The aim is a volume per atom of 20.3 Å³ (within 0.5 Å³) among 8 crystals that contain arsenic. r2SCAN calculations in VASP 6.6.1 treat one candidate at a time.

The table below lists the known mean atomic mass of every candidate.

```
candidate	structure	mean atomic mass (u)
TaNbAs4	Cm	96
B12BiSb2As3P6	Pm	41
Ga3In2SbAs4	R3m	86
In4AsP3	Pmm2	78
Rb3Ag3As2	R-3m	91
BaSn2AsP	P4mm	96
Al3Ga3AsP5	P3m1	43
ZnBeSi2As4	I-42m	54
```

Among crystals that contain arsenic, a higher mean atomic mass has mostly gone with a larger volume per atom in earlier results. The choice of candidates follows this trend.

Starting with Ga3In2SbAs4 yields 26.3 Å³.

Since the value is too high, ZnBeSi2As4 is tried next, having a lower mean atomic mass of 54 u. It yields 20.1 Å³.

Since this agrees with the target of 20.3 Å³, the search ends with this crystal.